At what strain along [11-20] under uniaxial stress does the uniaxial stress of Li2MgPbP2O8 (P-3) come to 0.72 GPa, within 0.10 GPa? To answer this, we ran calculations with CHGNet 0.3.0 in the chgnet package at a sequence of settings. Only the settings -1.6, -0.8, +0.8 and +1.6 % were available for runs, and no values between them have been computed.

The search opened with a run at -1.6 %, which gave -1.28 GPa. Since more stretching needs more tensile stress, and the value found so far was too low, the search shifted to -0.8 %, where the result was -0.72 GPa.

Following a straight line through the previous two results, we expected to meet the target at about +1.26 %. The closest available setting, +1.6 %, gave 1.29 GPa. A straight line through the last two runs reaches the target at about +0.92 %. The nearest available setting is +0.8 %, and the run there gave 0.70 GPa. That is close enough to the target of 0.72 GPa, and no further runs were needed.